To find the strain along [010] under uniaxial stress giving Si2GeSnO8 (Pmmm) a mean nearest-neighbour distance of 1.8599 Å (tolerance 0.0005 Å), a series of rigid-ion Morse calculations was run in LAMMPS 22 Jul 2025. Calculations are available only at the following settings: 0, +0.8, +1.6 and +2.4 %.

A first calculation at 0 % yields 1.8519 Å.

So far the value is too low. It is known that stretching a crystal usually moves its atoms apart. The next setting is therefore +1.6 %, which gives 1.8596 Å. The deviation from the target is within the tolerance, which ends the search.